**The strain along [0001] under uniaxial stress at which CuSn (NiAs type) attains a prescribed density**

At which strain along [0001] under uniaxial stress does the density of CuSn (NiAs type) come to 7.841 g/cm³, within a tolerance of 0.005 g/cm³? Calculations with SevenNet-0, carried out in SevenNet, are used to answer this. Runs were possible at -2, -1, 0, +1 and +2 % only, and the discussion below is confined to these settings.

The search begins at +1 %, where the result is 7.786 g/cm³. At -1 %, the calculation gives 7.841 g/cm³. This setting was selected because the preceding value was too low and because stretching a crystal usually lowers its density. With this result, the target of 7.841 g/cm³ is met within the tolerance, and the search concludes after two runs.